Target: a mean nearest-neighbour distance of 2.6251 Å for Mg3HgTe3S (P3m1), within 0.0010 Å. The thickness of a film with (11-20) faces is varied. Runs use PBEsol in VASP. Runs are available only at 4.5, 6.7, 8.9 and 11.1 Å.

Starting at 4.5 Å gives 2.5964 Å. First run: extreme setting, value too low. Remaining settings lie on one side. Run at 8.9 Å gives 2.6177 Å. Still short of the target, in the right direction. The next run is at 11.1 Å, giving 2.6250 Å. That is close enough to 2.6251 Å. Search done after three runs.